This section looks among 17 crystals that contain arsenic for one whose band gap lies within 0.090 eV of 3.836 eV. Each candidate was calculated in turn with mBJ in VASP. All structures had first been relaxed using PBE. The mean atomic mass of each candidate is already known and is listed below.

| candidate | mean atomic mass (u) |
|---|---|
| Al8Bi2Sb3As3 (Fmm2) | 76.5 |
| In3AsP2 (I-4m2) | 80.2 |
| AlGa2As3 (P3m1) | 65.2 |
| In2SbAs (P-4m2) | 106.6 |
| Ga6SbAs4P (R3) | 72.6 |
| In4As3P (I-42m) | 89.4 |
| Al2InAs2P (Imm2) | 58.3 |
| AlInSbAs (Pm) | 84.6 |
| AlIn2SbAs2 (Imm2) | 88.0 |
| In4SbAsP2 (Cm) | 89.7 |
| Zn2As2O7 (C2/m) | 35.7 |
| NbAs (I4_1md) | 83.9 |
| Al4Ga3InAs2P6 (Cm) | 48.0 |
| AlAs (zinc blende) | 51.0 |
| In2AsP (P-4m2) | 83.9 |
| YAl2InAs4N8 (Cm) | 41.8 |
| Al4BiSb2As (I-42m) | 79.4 |

The choice was guided by earlier results for crystals that contain arsenic, in which a higher mean atomic mass mostly came with a smaller band gap. A first calculation for AlIn2SbAs2 gave 0.546 eV. As the result was below the target, the next candidate needed a lower mean atomic mass. Zn2As2O7, with 35.7 u, gave 3.782 eV. Its value matches the target of 3.836 eV within the tolerance, so this is the crystal I was looking for.